### CuPt3 (Pmmm): steering its lattice parameter b with the pressure

Which pressure brings the lattice parameter b of CuPt3 (Pmmm) to 3.736 Å, give or take 0.003 Å? Runs with PET-MAD-S 1.6 in UPET 0.3.1 settle it. The available runs cover 0, 2.5, 5, 7.5 and 10 GPa and nothing in between.

Starting from 0 GPa, the calculation gives 3.768 Å.

So far the result is too high, and pressure usually shortens the lattice parameters. That points the search toward 2.5 GPa, where the value becomes 3.751 Å.

The last two results, joined by a straight line, suggest about 4.7 GPa. At 5 GPa, the nearest setting on offer, the value is 3.736 Å.

This lies close enough to the target to end the search.